Among 10 crystals with the Heusler structure, we look for a density of 11.068 g/cm³ within 0.080 g/cm³, running LDA calculations in CP2K 2026.2 for one candidate at a time.

We already know the mean atomic mass of all candidates, as the following table shows.

| candidate | mean atomic mass (u) |
|---|---|
| YInCu2 | 83 |
| YCu2Pb | 106 |
| TiZnNi2 | 58 |
| MnNi2P | 51 |
| MnNi2Si | 50 |
| MnNi2Ge | 61 |
| Ni2AgSi | 63 |
| LaZnHg2 | 151 |
| MnNi2Sn | 73 |
| YCdAg2 | 104 |

Earlier results for crystals with the Heusler structure show that those with a higher mean atomic mass mostly have a higher density, and this guides the choice. The search begins with YCu2Pb. Its density is 9.947 g/cm³. Too low. We therefore turn to LaZnHg2, whose mean atomic mass is higher at 151 u, and obtain 11.105 g/cm³. The result identifies this crystal as the one sought, which completes the search.